**A target volume per atom among crystals that contain niobium**

The task: find, among 15 crystals that contain niobium, a crystal whose volume per atom is 11.6 Å³ within 0.4 Å³. We run SevenNet-0 in SevenNet, one candidate at a time.

For all candidates the mean atomic mass is known in advance:

```
candidate	structure	mean atomic mass (u)
Zr3NbN4	Pm-3m	52.8
Nb2SnO6	P-3m1	44.5
Li16Nb2N8O	R-3	15.7
KLiTaNbO6	R3	41.6
HfNb2CN2	P3m1	67.4
Ti2NbN3	C2/m	38.4
Ti2Ta2NbIr5	P4/mmm	151.2
NbSeO	Cmmm	62.6
TaNb3Se8	P2/m	91.0
NbV5Pt2	P-4m2	92.2
ScNbPb2O6	Amm2	64.8
Nb2Mo3	C2/m	94.7
Zr3Nb3Hg2	R-3	119.2
NbCo2	cubic Laves	70.3
TiNb2Mn3P6	P-31m	48.7
```

We can use what is known for crystals that contain niobium. In earlier results, those with a higher mean atomic mass mostly had a larger volume per atom, so that is how we pick.

The first calculation, for TaNb3Se8, gives a volume per atom of 23.5 Å³. Too high. We move to a lower mean atomic mass and take Ti2NbN3, with 38.4 u, which gives 10.1 Å³. Fit a straight line to the last two results and the target falls at a mean atomic mass of roughly 44.3 u. We take Nb2SnO6, with 44.5 u, and get 11.9 Å³. That matches the target 11.6 Å³ within the tolerance, so this is the crystal we wanted.